PtS2 (CdI2 type): setting the pressure through the choice of isotropic strain

I searched for the isotropic strain that gives PtS2 (CdI2 type) a pressure of −4.8 GPa, accepting a deviation of 0.2 GPa. All runs used PBE+D3(BJ) with the unnamed code. Calculations can only be run at the following settings: -3, -2, -1.5, -1, -0.5, +0.5, +1.5, +2, +2.5 and +3 %.

At +0.5 %, the calculation gives −1.2 GPa. Because compressing the lattice raises the pressure, and the current value is too high, the appropriate next step is +2 %. The run there gives −4.4 GPa. Still short of the target, though moving the right way. A run further along, at +2.5 %, gave −5.3 GPa. This concludes the search without success. The results for +2 % and +2.5 % lie on either side of the target of −4.8 GPa, and no setting exists between them, but both miss the tolerance. Closest is +2 %, which gives −4.4 GPa. Linear interpolation puts the target at approximately +2.22 %.